At which strain along [001] under uniaxial stress does the volume per atom of Sn4Pb2Se5S (Cm) reach 28.20 Å³, give or take 0.01 Å³? Calculations with PBE in VASP 6.6.1 can answer that. Only -1.5, -1, -0.5 and 0 % are available as settings for the runs.

The search opens at -1 %, with a result of 28.15 Å³. Physics gives a clear hint here, since stretching a crystal usually gives it more volume. As the value so far is too low, the next step is -0.5 %, which yields 28.21 Å³.

With this result inside the tolerance, the search is complete after two runs. To hit 28.20 Å³ exactly, interpolation between the runs points to roughly -0.583 %.